Matching the shear modulus of Ge3N4 (I-43d) to a target by changing the share of Ge replaced by Si

The aim is to find the share of Ge replaced by Si at which Ge3N4 (I-43d) has a shear modulus of 98.2 GPa, to within 3.0 GPa. Calculations use PET-OMat-S+D3(BJ) in UPET 0.3.1. Calculations can be done at 0, 16.7, 50, 83.3 and 100 % only.

First run: 16.7 %, giving 107.5 GPa.

The value is too high, and the direction is not yet known. A run at 50 % gives 126.9 GPa.

From a straight line through the last two points, the target lies at about 1 %. The run at 0 % gives 96.6 GPa.

The target is met within the tolerance, and the search is complete.